Candidates with a given maximum zone-centre phonon frequency without LO shift from crystals of space group P-6m2

For 8 crystals of space group P-6m2, the question is which one has a maximum zone-centre phonon frequency without LO shift of 613 cm⁻¹, give or take 20 cm⁻¹. The maximum zone-centre phonon frequency without LO shift of each candidate is calculated in turn with r2SCAN in the unnamed code. Each candidate's volume per atom comes from earlier calculations and is shown in the following table.

```
candidate,volume per atom (Å³)
InCu2Sn,18.4
Ag3Rh,16.3
Al2InCuO4,10.8
ZrHf3N4,11.7
VRuN2,9.2
Mo2AsP,15.2
CaAlGe,22.8
W2SiGe,15.3
```

The choice of candidates follows a pattern seen in earlier results for crystals of space group P-6m2: a larger volume per atom mostly comes with a lower maximum zone-centre phonon frequency without LO shift.

The first candidate is CaAlGe, and its maximum zone-centre phonon frequency without LO shift comes out as 380 cm⁻¹.

Too low. The search turns to Ag3Rh, whose volume per atom of 16.3 Å³ is smaller, and finds 191 cm⁻¹.

Contrary to the rule of thumb, Ag3Rh took the value further from the target. Clearly volume per atom does not decide everything, and the search continues. Since the value is below the target, a candidate with a smaller volume per atom is chosen: VRuN2, at 9.2 Å³. Its result is 615 cm⁻¹.

With this result, the search has found its crystal.